Solving for the biaxial strain in the (0001) plane at which Ba3Nb2PbO9 (P6_3/mmc) reaches a target strain normal to the plane

Task: find the biaxial strain in the (0001) plane that brings the strain normal to the plane of Ba3Nb2PbO9 (P6_3/mmc) to 0.67 %. The result may deviate by 0.07 %. We compute with PET-OMAD-S in UPET 0.3.1. The search is limited to the settings -1, -0.5, +0.5 and +1 %.

We start at +1 %. The result is -0.67 %. The value so far is too low. We know that a crystal that is stretched in a plane usually gets thinner across it. The next setting is therefore +0.5 %. It gives -0.31 %. From the last two runs, a straight line gives about -0.86 %. We take -1 %, the nearest setting. It returns 0.69 %. That lies within the tolerance. The search took three runs.

Below is the complete list of runs, in the order in which they were done.

```
strain (%)  normal strain (%)
1                       -0.67
0.5                     -0.31
-1                       0.69
```